Calculations with PBEsol, run in FLEUR MaX-R8.1, are used here to find which of 11 crystals of space group P3m1 that contain copper has a Fermi velocity of 3.58 ×10⁵ m/s, within a tolerance of 0.10 ×10⁵ m/s, testing one candidate at a time.

We already know the mean atomic mass of all candidates. The table lists it.

```
candidate  mean atomic mass (u)
CuAgIrRu                  116.2
AlCuAgIr                   97.7
Co2NiCu                    60.0
FeCuSbAs                   79.0
NiCuRh                     75.0
CrCuTeSe                   80.5
CoCuSnBi                  112.5
InCuAgSn                  101.2
CoNiCu2                    61.2
AlCuIr                     94.2
CuAgRhIr                  116.6
```

In earlier results for crystals of space group P3m1 that contain copper, the mean atomic mass and the Fermi velocity have mostly risen together, so that a higher mean atomic mass meant a higher Fermi velocity. The search follows this trend.

For InCuAgSn, tried first, the Fermi velocity is 9.67 ×10⁵ m/s. The result is above the target. Turning to a crystal with a lower mean atomic mass, we pick CoNiCu2 (61.2 u) and get 3.22 ×10⁵ m/s. The last result lies below the target, which calls for a higher mean atomic mass. The candidate FeCuSbAs, at 79.0 u, yields 3.55 ×10⁵ m/s. The value now falls within the accepted range around the target, so this is the crystal the search was after.